Let's find the pressure at which the minimum optical phonon frequency of WSi2 (I4/mmm) hits 261.8 cm⁻¹, within 0.7 cm⁻¹. We use VASP 6.6.1 with rVV10 for each run. The list of possible settings is short: 0, 2, 4 and 6 GPa. Nothing outside that list can be run.

We begin at 2 GPa, which gives 256.9 cm⁻¹. The result is too low, and we need a second point to know which way to move. At 0 GPa we get 251.9 cm⁻¹. The linear estimate from the last two runs is about 4.0 GPa. We take 4 GPa, the nearest setting we have, which gives 261.8 cm⁻¹. Close enough, so no further runs are needed.